## Search among films with (110) faces that contain nitrogen for a wanted minimum direct gap

The task was to find which of 10 films with (110) faces that contain nitrogen had a minimum direct gap of 0.687 eV, within 0.040 eV. The minimum direct gap was calculated with PBEsol in Quantum ESPRESSO for one candidate at a time. The mean nearest-neighbour distance of each candidate was already known from earlier calculations and is listed below.

| candidate | crystal structure | film | mean nearest-neighbour distance (Å) |
|---|---|---|---|
| BN(110) | zinc blende | 8.9 Å | 1.520 |
| ScN(110) | rock salt | 9.5 Å | 2.106 |
| Sc2Ga3N5(110) | – | 8 Å, Sc at the surface | 2.066 |
| YSc2N3(110) | I4/mmm | 4.6 Å | 2.152 |
| Ca2AuN(110) | Cmcm | 3.4 Å | 2.298 |
| ScAlGaN3(110) | I4mm | 8.6 Å | 2.033 |
| Mg3BN3(110) | P4/mmm | 10.9 Å | 1.751 |
| YN(110) | rock salt | 10.3 Å | 2.267 |
| Sc3Al2N5(110) | I4/mmm | 6.5 Å | 2.061 |
| Sc3Ga2N5(110) | I4/mmm | 4.4 Å | 2.093 |

We used a trend seen in earlier results for films with (110) faces that contain nitrogen: a larger mean nearest-neighbour distance mostly went with a smaller minimum direct gap.

We started with YSc2N3(110), which gave 0.283 eV. Since the value was too low, the next candidate had a smaller mean nearest-neighbour distance. This was ScAlGaN3(110), with a mean nearest-neighbour distance of 2.033 Å, and it gave 1.580 eV. A linear estimate based on the last two results gave a mean nearest-neighbour distance of about 2.115 Å. ScN(110), with 2.106 Å, came nearest of the candidates left and gave 0.720 eV. This was the crystal we had been looking for, and the search ended there.